Selecting among crystals that contain aluminium by maximum zone-centre phonon frequency without LO shift

Which of 12 crystals that contain aluminium has a maximum zone-centre phonon frequency without LO shift of 344.6 cm⁻¹, within 10.0 cm⁻¹? To answer this, the candidates are calculated one at a time with PET-OMat-S in UPET.

For each candidate, the volume per atom is already known from earlier calculations. The following table gives these values.

| candidate | volume per atom (Å³) |
|---|---|
| Al5NiRh2 (Pmm2) | 14.19 |
| TiAl8Ni3 (C222) | 15.49 |
| Al3CoIr4 (P3m1) | 13.94 |
| Al3BiSbAs (P3m1) | 28.94 |
| Al2Ga6PN7 (Cm) | 12.43 |
| AlGa4InN6 (Cmmm) | 10.19 |
| NbAl2Co (I-4m2) | 14.64 |
| AlGa4As2P3 (R3m) | 21.96 |
| ScAl2N3 (P3m1) | 11.96 |
| AlGa3Sb2P6 (P1) | 22.24 |
| Ti2Ta2Al5Ni (P4mm) | 15.60 |
| TiAl4W (F222) | 15.90 |

Earlier work on crystals that contain aluminium gives a rule. A larger volume per atom mostly means a lower maximum zone-centre phonon frequency without LO shift. The search follows this rule.

The search begins with TiAl8Ni3, which gives 443.5 cm⁻¹. The result is too high. The next candidate is TiAl4W, with a larger volume per atom of 15.90 Å³. It gives 374.6 cm⁻¹. The value is too high. So the search moves to a larger volume per atom. The next candidate is AlGa4As2P3 (21.96 Å³), which gives 408.9 cm⁻¹. This is further from the target than before, although the rule of thumb said otherwise. The case of AlGa4As2P3 shows that the volume per atom is not all that counts. The search goes on. To bring the value down we choose a larger volume per atom: AlGa3Sb2P6 has 22.24 Å³ and gives 401.9 cm⁻¹. This lies above the target. A crystal with a larger volume per atom is tried next: Al3BiSbAs, at 28.94 Å³. The result is 341.7 cm⁻¹. The value is close enough to 344.6 cm⁻¹. This crystal is therefore the answer.